The target here is a density of 15.444 g/cm³ for AgIrWMo (Pmm2), accepted within 0.010 g/cm³. Runs at different values of the strain along [100] under uniaxial stress are calculated with PET-OMat-S in UPET 0.3.1 until one meets it. Only the settings -1.6, -0.8, 0, +0.8 and +1.6 % can be computed.

The search starts at 0 %, where the result is 15.418 g/cm³. Because stretching a crystal usually lowers its density, and the value so far is too low, the workflow moves to −0.8 %. This run gives 15.474 g/cm³. No available setting meets the tolerance. The neighbouring settings −0.8 % and 0 % give results on either side of 15.444 g/cm³, and of the two, 0 % comes closest with 15.418 g/cm³. Interpolating linearly between them places the target near −0.37 %.